At which biaxial strain in the (001) plane does the volume per atom of BaSr3Pb4 (Cm) reach 38.12 Å³, within 0.06 Å³? I answered this with PBE calculations in SIESTA. I have -1, -0.5, 0, +0.5 and +1 % to choose from when setting up runs, and nothing in between.

The first run, at +1 %, gives 39.25 Å³. The result so far is too high. Since stretching a crystal usually gives it more volume, I moved to 0 %, which gives 38.69 Å³. A straight line through the last two runs reaches the target at about -1.02 %. The nearest setting available is -1 %, which gives 38.13 Å³. The target of 38.12 Å³ is met within the tolerance, and the search stops.